# Which of the crystals of three elements has the effective hole mass we want?

Which of these 9 crystals of three elements has an effective hole mass of 0.516 mₑ, within 0.040 mₑ? We calculate the effective hole mass for one candidate at a time, using r2SCAN in the unnamed plane-wave code. Before we start, it helps to look at the minimum direct gap of each candidate. These values come from earlier calculations:

```
candidate,minimum direct gap (eV)
InBN2 (Cm),1.196
ThNiSn (half-Heusler),0.532
CaZn5O6 (P3m1),1.282
BaAg2O2 (I4_1/amd),2.167
Sc4AlN5 (C2/m),1.711
ThTi2O6 (C2/m),3.697
YAlO3 (P6_3/mmc),4.705
KInS2 (I4/mcm),2.749
TiSi2O6 (C222),4.758
```

Earlier results for crystals of three elements show that those with a larger minimum direct gap mostly have a larger effective hole mass. We use this to guide our choice.

1. We start with KInS2. Its effective hole mass comes out as 1.029 mₑ.
2. To bring the value down, we go to a crystal with a smaller minimum direct gap: CaZn5O6, at 1.282 eV. This gives 0.966 mₑ.
3. That is too high, so next we try a crystal with a smaller minimum direct gap: ThNiSn, whose minimum direct gap is 0.532 eV. It gives 0.358 mₑ.
4. With a straight line through the last two results, the target should be at a minimum direct gap of about 0.727 eV. Nearest to that among the rest is InBN2, at 1.196 eV, which gives 0.409 mₑ.

This search ends without finding the crystal we wanted. According to the results so far and the rule we used to choose candidates, its minimum direct gap should lie between 1.196 eV and 1.282 eV. None of the untried candidates has a minimum direct gap in that range. Over all four runs, the closest result was the one for InBN2, at 0.409 mₑ.